**Finding the strain along [1-100] under uniaxial stress that gives WS2 (R3m) a chosen volume per atom**

The aim is to find the strain along [1-100] under uniaxial stress at which WS2 (R3m) has a volume per atom of 17.849 Å³, within 0.020 Å³. Method: rev-vdW-DF2 in VASP 6.6.1. The available settings are -1.2, 0, +1.2 and +2.4 %, and no others can be run.

A run at 0 % yields 17.957 Å³. −1.2 % comes next, because stretching a crystal usually gives it more volume and the value so far is too high. It gives 17.838 Å³. This meets the target of 17.849 Å³ within the tolerance, and the search ends after two runs.